The question is which pressure brings the volume per atom of NbSO (Cmmm) to 14.726 Å³, within 0.030 Å³. Each run uses LDA in SIESTA 5.4.2. Runs can be made at 0, 3, 6 and 9 GPa and at no other settings.

A first calculation at 0 GPa yields 14.943 Å³. It is known that pressure lowers the volume per atom. With the current value too high, the next setting is 3 GPa, giving 14.711 Å³. That meets the target of 14.726 Å³ within tolerance. The search stops here, after two runs. By interpolation, about 2.81 GPa would give exactly 14.726 Å³.